### Searching among crystals that contain zirconium for a chosen longitudinal speed of sound

Out of 12 crystals that contain zirconium, one is sought whose longitudinal speed of sound equals 8.397 km/s within 0.200 km/s. The longitudinal speed of sound is computed candidate by candidate with PET-OMAD-S in UPET 0.3.1. The starting point is the mean nearest-neighbour distance of each candidate, taken from earlier calculations. The table lists them.

```
candidate   structure  mean nearest-neighbour distance (Å)
ZrHfIn2        P2_1/m                               2.8422
ScZr3Ru4        Im-3m                               2.7808
ZrHfCN         P4/mmm                               2.2900
Zr2Hf2CN3          Cm                               2.2507
Zr6C5            C2/m                               2.2494
ZrSi5C6            R3                               1.9047
ZrTaSi           Fmmm                               2.6644
ZrVPd2Si4        Pmmm                               2.6107
ZrC         rock salt                               2.3342
YZr3B8         P6/mmm                               2.0578
Zr3Ti3C2N4       Pmm2                               2.1687
ZrPtSn2Se8       C2/m                               2.5901
```

In crystals that contain zirconium, the longitudinal speed of sound and the mean nearest-neighbour distance have mostly varied in opposite directions in earlier results. The search relies on this tendency when choosing candidates.

First, ScZr3Ru4 is examined. Its longitudinal speed of sound is 5.566 km/s. The value falls short of the target, so the search moves to a smaller mean nearest-neighbour distance. The next candidate, ZrHfCN, has 2.2900 Å. It yields 6.645 km/s. Since the result is too low, a candidate with a smaller mean nearest-neighbour distance is chosen. YZr3B8 has a mean nearest-neighbour distance of 2.0578 Å and gives 8.892 km/s. The last two results define a straight line that meets the target at a mean nearest-neighbour distance near 2.1090 Å. The candidate Zr3Ti3C2N4, with 2.1687 Å, comes closest. The calculation gives 8.408 km/s. With this result the sought crystal is found. The search is complete.